The question is which of 12 crystals that contain selenium has a volume per atom of 27.51 Å³, within 0.40 Å³. The volume per atom is calculated for one candidate at a time with PBE in the unnamed plane-wave code. Already known for all candidates, the mean atomic mass is listed below.

| candidate | mean atomic mass (u) |
|---|---|
| SbSe2 (P4/mmm) | 93.23 |
| MgBe2SeS2 (P6/mmm) | 30.90 |
| Cd3TeSe2 (P3m1) | 103.80 |
| SeF (rock salt) | 48.98 |
| Zn3BeSe4 (Pmn2_1) | 65.13 |
| WSe2 (C2/m) | 113.93 |
| Cd2Se (P4/nmm) | 101.26 |
| LaSe (rock salt) | 108.94 |
| GeSe3 (I4/mmm) | 77.39 |
| Bi2Se3 (P-6m2) | 130.97 |
| TiMoSe4 (P6/mmm) | 76.62 |
| GeSe (rock salt) | 75.80 |

The choice draws on earlier results for crystals that contain selenium: those with a higher mean atomic mass mostly show a larger volume per atom.

The search opens with SeF, which gives 17.59 Å³. The value lies below the target, so the search turns to a higher mean atomic mass and takes LaSe, at 108.94 u. This gives 28.48 Å³. The last two results, joined by a straight line, point to a mean atomic mass near 103.60 u. Next is Cd3TeSe2, whose mean atomic mass of 103.80 u is closest, and it gives 31.83 Å³. Moving away from the target, the result for Cd3TeSe2 goes against the rule of thumb, and the mean atomic mass is evidently not all that counts. The search goes on. With the result too high, GeSe3 is chosen for its lower mean atomic mass of 77.39 u. It yields 27.30 Å³. Thus the crystal being looked for is found after four runs.